Finding the strain along [010] under uniaxial stress that gives CaTi2PbO6 (Pmm2) a chosen minimum direct gap

This section looks for the strain along [010] under uniaxial stress at which the minimum direct gap of CaTi2PbO6 (Pmm2) comes to 2.76 eV (to within 0.01 eV). The calculations use PBEsol in Quantum ESPRESSO. Runs are possible at -2.25, -1.5, -0.75 and 0 % and at no other settings.

A first calculation at 0 % yields 2.70 eV. With the first run already at an end of the range and its value too low, there was just one direction left to go. Moving that way to -1.5 % gave 2.81 eV. A linear estimate from the last two runs puts the target at roughly -0.82 %. We therefore run at -0.75 %, the closest available setting, and obtain 2.76 eV. That is close enough to the target to count, and the search ends here.

The following table summarises each run in turn, in the order in which the calculations were done.

```
strain (%)  minimum direct gap (eV)
0                              2.70
-1.5                           2.81
-0.75                          2.76
```